**Finding the strain along [110] under uniaxial stress at which LaIr2 (cubic Laves) reaches a target density**

We want the strain along [110] under uniaxial stress at which LaIr2 (cubic Laves) has a density of 14.91 g/cm³. A tolerance of 0.01 g/cm³ is allowed. The runs use SevenNet-l3i5 in SevenNet. Runs are possible only at -1.2, 0, +1.2 and +2.4 %.

The first run is at 0 %. It gives 14.98 g/cm³. We try +2.4 % next, because the value is too high and stretching a crystal usually lowers its density. The run gives 14.87 g/cm³. Draw a straight line through the last two points. It hits the target near +1.5 %. The next run is at +1.2 % and gives 14.93 g/cm³. The neighbours +1.2 % and +2.4 % enclose the target of 14.91 g/cm³. Still, neither result is within the tolerance. The best available setting is +1.2 %, with 14.93 g/cm³. A linear estimate places the target at roughly +1.6 %.